## The volume per atom of AlInP2 (P3m1) as a function of biaxial strain in the (0001) plane: locating the target

For AlInP2 (P3m1), we are looking for the biaxial strain in the (0001) plane that gives a volume per atom of 23.89 Å³ within 0.03 Å³. Each run is a PBE calculation in the unnamed plane-wave code. Only -0.5, 0, +0.5 and +1 % are open to us as settings for the runs.

The first run, at +0.5 %, gives 23.71 Å³.
So far the result is too low. Since stretching a crystal usually gives it more volume, we moved to +1 % next, and that gave 23.89 Å³.
With that inside the tolerance, we can stop. The search used two runs altogether.